## Selecting among films that contain indium a crystal with a chosen surface energy

Our question is which of 10 films that contain indium has a surface energy equal to 0.29 J/m², within a tolerance of 0.05 J/m². We answer it by calculating one candidate at a time, with PBEsol in VASP.

Before we begin, it is helpful to see the mean nearest-neighbour distance of each candidate. The values in the table come from earlier calculations.

\begin{tabular}{lrrr}
\hline
candidate & crystal structure & film & mean nearest-neighbour distance (Å) \\
\hline
Al3In2AsP4(11-20) & R3m & 4.0 Å & 2.354 \\
InAgBi(100) & Imm2 & 4.8 Å & 2.967 \\
AlInSbAs(11-20) & R3m & 8.6 Å & 2.570 \\
InBi(10-10) & NiAs type & 14.4 Å & 3.111 \\
AlInAsP(010) & Pm & 10.2 Å & 2.432 \\
GaInN2(11-20) & R-3m & 7.8 Å & 2.090 \\
AlGaInSb3(11-20) & P3m1 & 4.4 Å & 2.652 \\
InFeCo2(110) & Heusler & 8.3 Å & 2.424 \\
AlIn2As2P(010) & Imm2 & 18.7 Å & 2.482 \\
GaIn2Sb2As(11-20) & P3m1 & 4.4 Å & 2.610 \\
\hline
\end{tabular}

Earlier results for films that contain indium show that those with a larger mean nearest-neighbour distance mostly have a lower surface energy. We use this trend to guide our choice.

For the first run we choose GaInN2(11-20), and obtain 1.67 J/m².

Because this is too high, the next run is for InAgBi(100), a crystal with a larger mean nearest-neighbour distance (2.967 Å). It yields 0.53 J/m².

The result exceeds the target. Following the rule of thumb, we move to a larger mean nearest-neighbour distance and calculate InBi(10-10), whose mean nearest-neighbour distance is 3.111 Å. The result is 0.27 J/m².

Since the value lies within the tolerance, this is the crystal we set out to find. In total the search required three runs.